**Ge (P4_32_12): steering its minimum direct gap with the thickness of a hydrogen-capped film with (001) faces**

We look for the thickness of a hydrogen-capped film with (001) faces that gives Ge (P4_32_12) a minimum direct gap of 1.91 eV, within 0.04 eV, using PBE calculations in VASP 6.6.1. The available runs cover 5.4, 7.2, 9 and 10.7 Å and nothing in between.

The first run, at 10.7 Å, gives 1.15 eV. With the first run at an extreme setting already falling short, the search can move in one direction only. It continues with 7.2 Å and obtains 1.48 eV. That step went the right way but not far enough, so the next run goes further, to 5.4 Å. It gives 1.92 eV. This lies close enough to the target to end the search.

The following table collects each run described so far, from first to last.

| thickness (Å) | minimum direct gap (eV) |
|---|---|
| 10.7 | 1.15 |
| 7.2 | 1.48 |
| 5.4 | 1.92 |